# Locating the biaxial strain in its plane that yields a desired work function for LaYTe6 (single layer)

This section locates the biaxial strain in its plane at which the calculated work function of LaYTe6 (single layer) equals 5.064 eV, within 0.020 eV. All runs use PBEsol in GPAW 26.7.0. No setting other than 0, +0.75, +1.5 and +3 % can be sampled.

The search begins at 0 %, with a result of 4.903 eV.

The first run used a setting at one end of the available range and gave a value below the target, so only settings on one side remain. The next run, at +1.5 %, gives 5.062 eV.

No further adjustment is required, as this result meets the tolerance.